At which share of Si replaced by Sn does the formation energy of SiO2 (P6_322) come to −1.3385 eV/atom, within 0.0800 eV/atom? Calculations with SevenNet-0 in SevenNet 0.13.0 answer the question. Runs exist only at the following settings: 0, 25, 50, 75 and 100 %.

The first run, at 25 %, gives −2.4543 eV/atom.

Too low, but one run leaves the direction unknown. We therefore run at 75 %, which yields −1.6882 eV/atom.

A straight line through the two latest runs hits the target at roughly 98 %. At 100 %, the nearest available setting, the result is −1.3086 eV/atom.

That matches the target of −1.3385 eV/atom within the tolerance, and the search ends after three runs.